Among 11 crystals that contain tin, one with a minimum direct gap of 2.32 eV is sought. The tolerance is 0.10 eV. Calculations run one by one with VASP and HSE06. These calculations start from structures relaxed with PBE. For each candidate, the mean atomic mass is known in advance:

```
candidate,mean atomic mass (u)
SnSe2 (P6_222),92.2
CsRbSn2I6 (P4/mmm),121.7
MgSnPb4S6 (P2/m),97.0
SnO2 (P4_2/mnm),50.2
Sr3SnO (Pm-3m),79.5
TiSi2SnO8 (Pmmm),29.2
Rb2SnBr6 (Fm-3m),85.5
Ge3SnO8 (Pmmm),38.7
GeSn2Te3 (P-3m1),115.5
SiGe4SnN8 (C2/m),39.2
Ti2Sn3O10 (Cmm2),40.8
```

Among crystals that contain tin, a higher mean atomic mass mostly goes with a smaller minimum direct gap. This rule comes from earlier results. It is used to pick the next candidate.

Candidate one is SnSe2. The calculated value is 0.87 eV.

The target is higher. Hence Ti2Sn3O10 is tried, whose mean atomic mass is lower at 40.8 u. Its value is 3.47 eV.

The target is lower. Hence Rb2SnBr6 is tried, whose mean atomic mass is higher at 85.5 u. Its value is 2.33 eV.

This crystal meets the target of 2.32 eV. The search ends here.